We seek the biaxial strain in its plane at which SiSnSe2S2 (single layer) has a band gap of 0.633 eV, to within 0.008 eV. The answer comes from r2SCAN calculations run in GPAW 26.7.0. No settings other than 0, +1.5, +3 and +6 % can be run.

Starting at +3 %, the calculation returns 0.671 eV.

This value is too high. One run does not show which way to move, so a second run is made at +1.5 %. It gives 0.633 eV. With this value the target is reached within the tolerance. The search is complete.